Which strain along [0001] under uniaxial stress brings the transverse strain of Ga3As2N (P3m1) to -0.29 %? We accept anything within 0.03 %. To find out, we run MACE-MPA-0 in MACE. The catch is that runs exist for -1, -0.5, +0.5 and +1 % and for nothing in between.

At +0.5 %, the first run gives -0.15 %. The value came out too high. What we know is that a crystal that is stretched in one direction usually shrinks across it. So +1 % is the sensible next step. It gives -0.31 %.

This meets the target -0.29 % within the tolerance. No more runs are needed. Exactly -0.29 % would lie near +0.938 %. That follows from interpolating between the runs.